## Setting the Poisson's ratio of SiC (zinc blende) by adjusting the biaxial strain in the (110) plane

I want the biaxial strain in the (110) plane at which SiC (zinc blende) has a Poisson's ratio of 0.1439, to within 0.0020. To find it, I run PBEsol calculations in Quantum ESPRESSO 7.5. The settings available to me are 0, +1, +2 and +3 %, and nothing in between.

My first calculation is at 0 %, and the result is 0.1709. Starting from the extreme setting gave a value that is too high, so I move inward to +1 %. The result is 0.1582. A linear estimate from the last two runs puts the target at about +2.1 %. I use the nearest setting, +2 %, and obtain 0.1450. With this I have met the target of 0.1439 after three runs.

Here is the full list of runs, kept in the order I ran them.

```
strain (%)  Poisson's ratio
0                    0.1709
1                    0.1582
2                    0.1450
```